The search described below seeks the biaxial strain in the (001) plane at which Mg3ZnO4 (I4/mmm) has a minimum direct gap of 3.322 eV, within 0.020 eV, with every run done with PBEsol in ABINIT. Runs are available at 0, +1.2, +2.4 and +3.6 % and at no other settings, which means the setting in question can only be one of these.

At 0 %, the first value obtained is 3.655 eV.

With the first run placed at an extreme setting and its result too high, the remaining choices all lay on one side of it. The search therefore continued with +1.2 %, and the result there was 3.547 eV.

A linear estimate from the last two results places the target near +3.7 %. The closest setting available is +3.6 %, where the value is 3.327 eV.

Since the value is within the tolerance, the search ends at this run, having used three runs in total.